**Search for a specified mean nearest-neighbour distance among crystals of four elements**

Among 14 crystals of four elements, a crystal with a mean nearest-neighbour distance of 2.5199 Å within 0.0300 Å is sought. The mean nearest-neighbour distance is obtained for one candidate after another from PBEsol calculations in GPAW. The mean atomic mass of each candidate is already known and is listed below.

```
candidate   structure  mean atomic mass (u)
Sr3HfTi2O9      P-3m1                 45.41
WMoSi2Ge2        Cmmm                 80.20
TiMnPb2O6       Fm-3m                 61.32
Cd4Te2SeS        P3m1                101.98
PbSbAsO6         P312                 55.54
Y2MgCdNi         Cmmm                 74.64
Al2In2Bi3P       Pmm2                117.69
CrW2MoO12        Pmm2                 44.23
LiIn2BiSe2      I-4m2                100.58
Sc2GaPt8Sb        R3m                153.50
LiLu4ScS8       F-43m                 72.02
MnNiSeS        Pmc2_1                 56.17
ZrTiPb2Se6         Cm                102.73
Zn4Te2SeS        C2/m                 78.47
```

Among crystals of four elements, a higher mean atomic mass has in earlier results mostly gone with a larger mean nearest-neighbour distance. The choice of candidates is guided accordingly.

The first candidate is Al2In2Bi3P, whose mean nearest-neighbour distance comes out as 2.6180 Å.

To lower the result, the next crystal has a lower mean atomic mass: ZrTiPb2Se6, at 102.73 u. Its calculation gives 2.5369 Å.

This is the crystal that was sought, and the search ends.